### Mean nearest-neighbour distance across crystals of space group I-4: search for a target value

Among 10 crystals of space group I-4, I searched for one whose mean nearest-neighbour distance is 2.222 Å to within 0.030 Å. Each candidate was calculated separately with PBEsol in VASP. Known mean atomic mass of the candidates:

```
candidate  mean atomic mass (u)
ZrHfGe2O8                    45
MgGaInTe4                   103
Zn5Te4Se                     92
NaAlAgBS4                    37
VBi2PO8                      52
InTlTeS4                     82
BeAu2SnS4                    81
ZrHfTi2O8                    41
AlInCdSe4                    81
Li3AgH8N4                    12
```

Earlier results for crystals of space group I-4 show that those with a higher mean atomic mass mostly have a larger mean nearest-neighbour distance. I use this to guide the choice.

I began with InTlTeS4, whose mean nearest-neighbour distance I calculated as 2.533 Å.

Since the value exceeds the target, I took VBi2PO8, whose mean atomic mass is lower at 52 u. The result was 1.771 Å.

To bring the value up, I picked BeAu2SnS4, with a higher mean atomic mass (81 u), and got 2.240 Å.

With this result inside the tolerance, I have found the crystal, after three runs.